The aim was to find which of 10 films that contain gold had a maximum atomic spin moment of 0.819 μB, within 0.100 μB. The maximum atomic spin moment was calculated for one candidate at a time with PBEsol in GPAW 26.7.0.

Earlier calculations had already given the mean nearest-neighbour distance for every candidate. These values are shown in the table.

| candidate | crystal structure | film | mean nearest-neighbour distance (Å) |
|---|---|---|---|
| Mn2AuIr(110) | P4/mmm | 4.0 Å | 2.64 |
| Fe2Au3(111) | – | 12 Å, Fe at the surface | 2.71 |
| VAu4(110) | I4/m | 9.0 Å | 2.76 |
| MnAlAu2(110) | Heusler | 6.7 Å | 2.71 |
| MnAu2(001) | I4/mmm | 17.4 Å | 2.75 |
| Mn2Au5(100) | C2/m | 9.0 Å | 2.73 |
| MnZn2Au(110) | P4/mmm | 7.8 Å | 2.63 |
| NiAu2(110) | – | 9 Å, Ni at the surface | 2.52 |
| Ni2Au3(111) | – | 12 Å, Ni at the surface | 2.66 |
| TiCu2Au(110) | P4/mmm | 8.9 Å | 2.58 |

Earlier results for films that contain gold showed that those with a larger mean nearest-neighbour distance mostly had a larger maximum atomic spin moment. This trend guided the choice of candidates.

For MnAu2(001), the first candidate, the result was 3.799 μB.

Above target, so the search moved to a smaller mean nearest-neighbour distance: TiCu2Au(110) (2.58 Å) gave 0.211 μB.

From the last two points, a straight line gave about 2.61 Å for the mean nearest-neighbour distance at the target. MnZn2Au(110), with 2.63 Å, was nearest among those left and gave 3.409 μB.

The search ended without a match. Based on the results so far and the rule that guided the search, the wanted crystal was expected to have a mean nearest-neighbour distance between 2.58 Å and 2.63 Å, but no untried candidate fell in that range. The closest result was that of TiCu2Au(110), at 0.211 μB.